**Which of the crystals that contain aluminium has the wanted minimum optical phonon frequency**

Among 14 crystals that contain aluminium, I searched for a minimum optical phonon frequency of 115.3 cm⁻¹ within 4.0 cm⁻¹, running PET-MAD-S 1.6 in UPET 0.3.1 for one candidate at a time.

For reference, here is the bulk modulus of every candidate, taken from earlier calculations:

| candidate | structure | bulk modulus (GPa) |
|---|---|---|
| AlGa3In2N6 | P3m1 | 173 |
| AlGa3Sb3P | Pmm2 | 56 |
| AlMo6Ge | Pm-3 | 188 |
| Al3AsPN | P3m1 | 95 |
| TiTa5Al2C4 | P3m1 | 166 |
| AlWBi | I4mm | 120 |
| NbAl6W | P4/mmm | 135 |
| Al7Sb2As4P | R3m | 63 |
| AlIn5As4P2 | Pm | 61 |
| Al2In4SbP5 | Cm | 64 |
| Al3SbAs2 | Imm2 | 60 |
| Al3Rh | Cu3Au type | 134 |
| Sr2VAlO6 | Fm-3m | 184 |
| TiTaAl2 | Amm2 | 125 |

In crystals that contain aluminium, the bulk modulus and minimum optical phonon frequency have mostly moved together in earlier results: a higher bulk modulus, a higher minimum optical phonon frequency. That is used to pick the next candidate.

Al3SbAs2 first: 78.2 cm⁻¹. The result is too low. Al3AsPN, whose bulk modulus is 95 GPa and so higher, gives 85.4 cm⁻¹. Too low. Moving to a higher bulk modulus, I ran Al3Rh (bulk modulus 134 GPa) and got 147.1 cm⁻¹. From a straight-line estimate the target should lie at a bulk modulus of about 114 GPa. Next is AlWBi (120 GPa), giving 117.4 cm⁻¹. That is close enough to 115.3 cm⁻¹ to be within the tolerance, so this crystal is the one sought.